Which of 8 crystals that contain oxygen has an effective electron mass of 0.46 mₑ, within 0.01 mₑ? We compute the effective electron mass one candidate at a time with AM05+U in VASP. These calculations use structures relaxed with PBEsol.

Each candidate's band gap, from earlier calculations:

\begin{tabular}{lrr}
\hline
candidate & structure & band gap (eV) \\
\hline
AlInCu2O4 & C2/m & 1.4 \\
CuBiO2 & R-3m & 0.9 \\
V2Zn2O7 & C2/m & 2.3 \\
CrSbO3 & R3c & 2.3 \\
ScInCu2O4 & C2/m & 1.7 \\
Ba2SrTi3O9 & Cmmm & 2.1 \\
GaInCu2O4 & C2/m & 1.0 \\
MgCo2O3 & P3m1 & 1.3 \\
\hline
\end{tabular}

The choice is guided by earlier results for crystals that contain oxygen: where the band gap is larger, the effective electron mass is mostly larger.

1. Starting with V2Zn2O7, the effective electron mass comes out as 1.37 mₑ.
2. Since the value is too high, we pick GaInCu2O4 with its smaller band gap (1.0 eV) and obtain 0.37 mₑ.
3. Since the value is too low, we pick MgCo2O3 with its larger band gap (1.3 eV) and obtain 0.27 mₑ.
4. Contrary to the rule of thumb, MgCo2O3 moved the result away from the target. The band gap alone does not decide, and the search continues. Since the value is too low, we pick ScInCu2O4 with its larger band gap (1.7 eV) and obtain 0.45 mₑ.

The target, 0.46 mₑ, is met within tolerance, so the search ends with this crystal after four runs.